### SiO2 (P6_3/mmc): adjusting the shear strain between [1-100] and [11-20] to reach a given band gap

In this exercise we ask at which shear strain between [1-100] and [11-20] the band gap of SiO2 (P6_3/mmc) reaches 6.29 eV, within 0.01 eV. We answer the question with revPBE+D3(BJ) calculations in SIESTA 5.4.2. All calculations start from structures that were relaxed with PBEsol in a previous step. You are limited to the settings 0, +1.5, +3 and +4.5 %, and no runs can be made at values in between.

At 0 %, where we start, the calculation gives 6.35 eV.

Since the first run already sat at an end of the range and came out too high, the search can only move the other way. +1.5 % gives 6.33 eV.

Fitting a straight line through the last two runs, we expect the target at about +4.5 %, so the next run is at +4.5 %, the nearest possible setting. It gives 6.22 eV.

The linear estimate based on the last two runs is about +2.6 %. Since +3 % is the nearest setting we have, we run there and find 6.29 eV.

The value 6.29 eV at +3 % meets the target, so we stop here, having made four runs.